**Which strain along [0001] under uniaxial stress gives TiNbN2 (P-6m2) the required mean nearest-neighbour distance**

We search for the strain along [0001] under uniaxial stress that brings the mean nearest-neighbour distance of TiNbN2 (P-6m2) to 2.1574 Å within 0.0008 Å, using PET-OMAD-S in UPET. The available runs cover 0, +1, +2 and +3 % and no settings in between.

The search begins at +1 %, which gives 2.1464 Å. The current result is too low, and stretching a crystal usually moves its atoms apart. The search therefore tries +2 % next and obtains 2.1520 Å.

The straight line through the two latest runs hits the target at about +3.0 %. We take +3 %, the nearest setting, and obtain 2.1579 Å. This is close enough to 2.1574 Å to meet the tolerance, so no further runs follow.